Sought is the one among 13 crystals of space group P6/mmm whose maximum zone-centre phonon frequency without LO shift equals 468.2 cm⁻¹ within 30.0 cm⁻¹. Each candidate is calculated in turn with PET-MAD-S 1.6 using UPET. The table below lists the volume per atom of each candidate, taken from earlier calculations.

| candidate | volume per atom (Å³) |
|---|---|
| Cu3W4 | 13.94 |
| Ba2PtGe3 | 43.28 |
| Ti | 17.12 |
| TiB2 | 8.54 |
| Li2Pt | 13.34 |
| KIn9Co2 | 23.38 |
| WS3 | 27.09 |
| Ta4Al3 | 16.45 |
| Ta4Cu3 | 15.18 |
| SrW6O18 | 14.39 |
| WSe3 | 31.19 |
| ThZn2 | 21.53 |
| LiMgC12 | 8.56 |

Since earlier results for crystals of space group P6/mmm show a lower maximum zone-centre phonon frequency without LO shift mostly where the volume per atom is larger, the candidates are chosen with this in mind. A first calculation, for LiMgC12, yields a maximum zone-centre phonon frequency without LO shift of 1275.6 cm⁻¹. For WS3, chosen for its larger volume per atom of 27.09 Å³ after a result that was too high, the calculation gives 452.7 cm⁻¹. That is close enough to 468.2 cm⁻¹, so the search stops after two runs.